**Searching bismuth-doped crystals for a chosen change in volume per atom**

Here we have 14 bismuth-doped crystals. We want one whose change in volume per atom is 2.66 %, give or take 0.20 %. The runs use PBE in the unnamed plane-wave code, one candidate at a time. The distance to the site's neighbours of every candidate is known from earlier calculations. Here they are.

```
candidate    crystal structure                                                              defect  mean distance to neighbours (Å)
Sn3Te2S                  P-3m1                                          Bi-doped, cell of 24 atoms                           3.1975
Si3Ge2Sn2C3                R3m                                          Bi-doped, cell of 40 atoms                           2.3569
SiGe3                     R-3m  Bi-doped, +1% biaxial strain in the (0001) plane, cell of 32 atoms                           2.7206
CdPbTe2                   R-3m                                          Bi-doped, cell of 28 atoms                           3.2007
PdPtSiGe                P2_1/m                                          Bi-doped, cell of 32 atoms                           2.8718
MgMnTe2                  P-4m2                                          Bi-doped, cell of 32 atoms                           3.0815
NbVZnCdO7                   P1                                          Bi-doped, cell of 44 atoms                           2.3652
Rb2NiTe2                  Immm                                          Bi-doped, cell of 35 atoms                           2.6216
ZrTiPb2O6                 Pmm2                                          Bi-doped, cell of 30 atoms                           2.3012
MnAl2O4                 spinel                                          Bi-doped, cell of 56 atoms                           2.2112
Si2GeO6                     C2                                          Bi-doped, cell of 36 atoms                           2.1267
Cd5Hg2Te6Se               Imm2                                          Bi-doped, cell of 28 atoms                           2.8898
SnPb2Se3                 P-3m1                                          Bi-doped, cell of 24 atoms                           3.0190
SiGeO4                  P2_1/c                                          Bi-doped, cell of 48 atoms                           2.1463
```

Among bismuth-doped crystals, a larger distance to the site's neighbours mostly goes with a smaller change in volume per atom. Earlier results show this. It guides our choice. We start with Bi-doped SiGeO4. The result is 3.92 %. This lies above the target. So we move to a larger distance to the site's neighbours. Bi-doped NbVZnCdO7 has 2.3652 Å and gives 1.17 %. The straight line through the last two results reaches the target at a distance to the site's neighbours of about 2.2466 Å, and Bi-doped MnAl2O4 (2.2112 Å) is closest among those left. It gives 2.57 %. The result is close enough to 2.66 %, and the search stops here.